The task is to find, among 10 crystals that contain nitrogen, a crystal with a transverse speed of sound of 4.158 km/s to within 0.050 km/s. Each candidate is calculated in turn with PET-OMAD-S in UPET.

For each candidate, the volume per atom has already been calculated, and these values are collected in the following table.

```
candidate         volume per atom (Å³)
MgGa2GeN4 (I-4)                   11.5
ZrNbN2 (P-3m1)                    11.1
ZrHf3N4 (C2/c)                    11.5
LiPN2 (I-42d)                      9.3
Zr5C2N3 (R-3m)                    12.2
Sc2AlIn2N5 (R3m)                  11.1
NbN (WC type)                     10.7
TiNbN2 (R3m)                      12.4
TaVN2 (P-6m2)                      9.6
Ti2MoCN2 (Imm2)                    9.7
```

For crystals that contain nitrogen, earlier results indicate that the transverse speed of sound is mostly lower where the volume per atom is larger, and the search made use of this.

1. Starting with LiPN2, the calculated transverse speed of sound is 5.809 km/s.
2. The value exceeds the target, so the next candidate has a larger volume per atom. This is MgGa2GeN4, with 11.5 Å³, and it gives 4.191 km/s.

This crystal therefore meets the target of 4.158 km/s, which completes the search after two runs.